Search among crystals that contain manganese for a target formation energy

The target is a formation energy of -2.6882 eV/atom, within 0.1000 eV/atom. The candidates are 11 crystals that contain manganese. Each run uses PBEsol in VASP on one candidate. Each candidate appears below with its known mean atomic mass.

\begin{tabular}{lrr}
\hline
candidate & structure & mean atomic mass (u) \\
\hline
NaVMnF6 & P4\_2nm & 27.0 \\
Mn12Al3Ga & Im-3m & 50.6 \\
MnCoRu2 & P3m1 & 79.0 \\
Mn2AgAuAs2 & P-4m2 & 94.1 \\
Zr3Mn3Ir3Si2Ge & Imm2 & 95.3 \\
Ca3Mn2O8 & R-3m & 27.5 \\
MnFe3NiPt3 & P2/m & 108.3 \\
TiVMnRu & P4mm & 63.7 \\
MnFeAu2 & Pmmm & 126.2 \\
TaMnSi2Pb2 & C2/m & 117.7 \\
MnFe3B2 & Fmm2 & 40.7 \\
\hline
\end{tabular}

Within crystals that contain manganese, the formation energy is mostly higher where the mean atomic mass is higher. This rule from earlier results directs the search.

Candidate 1 is TiVMnRu, with a formation energy of -0.4528 eV/atom. This is above the target. The next crystal is Ca3Mn2O8, whose mean atomic mass of 27.5 u is lower. It gives -2.3440 eV/atom. Too high a value calls for a lower mean atomic mass. The next candidate is NaVMnF6, at 27.0 u. The result is -2.6478 eV/atom. The tolerance is met. The search ends after three runs.